Which pressure gives BaAl2SnO6 (R32) the lattice parameter c we want?

In this exercise, we look for the pressure at which BaAl2SnO6 (R32) has a lattice parameter c of 13.38 Å, to within 0.01 Å. The calculations use PBEsol in VASP. In this exercise, calculations are limited to 0, 2.5, 5 and 7.5 GPa.

Starting at 7.5 GPa, we obtain 13.14 Å.

So far the value is too low. Since pressure usually shortens the lattice parameters, the next run uses 5 GPa, which gives 13.21 Å.

Drawing a straight line through the last two results, we expect the target at about -1.1 GPa. We run at the closest available setting, 0 GPa, and get 13.38 Å.

This lies within the tolerance of the target, so no further runs are needed.